## Adjustment of strain along [100] under uniaxial stress to reach a set mean nearest-neighbour distance for Si3Ge (Cm)

The aim was to find the strain along [100] under uniaxial stress at which the mean nearest-neighbour distance of Si3Ge (Cm) reached 2.352 Å, within 0.001 Å. This was determined by calculations with Tersoff in LAMMPS. Only the settings -1.5, -0.75, 0, +0.75 and +1.5 % were open to calculation.

At 0 %, the starting point, the result was 2.361 Å. -1.5 % was tried next and gave 2.352 Å. It had been chosen because the value was too high and because stretching a crystal usually moves its atoms apart. The target of 2.352 Å was thereby met within the tolerance, and the search ended after two runs.